We search 11 crystals of space group Immm that contain selenium for one whose lattice parameter b equals 5.893 Å within 0.020 Å. Each candidate in turn gets a calculation with PBEsol in SIESTA.

For every candidate, we already know the mean atomic mass, listed here:

```
candidate   mean atomic mass (u)
Zn3Te2Se                   88.39
MgPb2TeSe2                120.71
Cd3Te2Se                  111.90
CdPb2TeSe2                135.39
ZnPb2TeSe2                127.55
Lu2Se3                    117.37
Ge3Se2S                    67.98
Cd3Se2S                    87.87
Li2PdSe2                   55.65
Pb3Se2S                   135.27
In2Se3                     93.31
```

Among crystals of space group Immm that contain selenium, a higher mean atomic mass mostly goes with a larger lattice parameter b, as earlier results show. The search uses this to choose its candidates.

For Pb3Se2S, the first candidate, the calculated lattice parameter b is 6.075 Å.

Too high, so we pick a crystal with a lower mean atomic mass, namely MgPb2TeSe2 at 120.71 u. It yields 6.076 Å.

With MgPb2TeSe2, the result departs from the target despite the rule of thumb, so the mean atomic mass alone does not settle it. Since the value is too high, we choose Cd3Te2Se, with a lower mean atomic mass of 111.90 u. The calculation gives 5.905 Å.

With this result, the search has found the crystal it needs.